Which biaxial strain in the (0001) plane gives Zn7Se3S4 (R3m) a density of 4.520 g/cm³, within 0.010 g/cm³? This is found by calculation, with Stillinger-Weber in LAMMPS. Calculations are limited to -2.4, -1.2, 0, +1.2 and +2.4 %.

A first run is made at 0 %. It gives 4.630 g/cm³. +2.4 % is tried next because the value so far is too high and stretching a crystal usually lowers its density. The result is 4.513 g/cm³. That meets the target of 4.520 g/cm³ within the tolerance, so no further runs are needed. An interpolation between the runs gives about +2.26 % for exactly 4.520 g/cm³.